We want to find the biaxial strain in its plane at which Bi2Se3 (single layer) has a film height of 5.91 Å, to within 0.01 Å, using PBEsol in VASP. Only the settings 0, +0.8, +1.6 and +3.2 % are available for runs, so the search is limited to these.

The first run, at 0 %, gives 6.20 Å.

Since the extreme setting we began with gave a value that was too high, the search could only proceed in one direction. Running +0.8 % next gave 6.13 Å.

The linear estimate from the last two runs is about +3.31 %. The closest setting we can use is +3.2 %, which yields 5.90 Å.

This meets the tolerance, and the search is finished.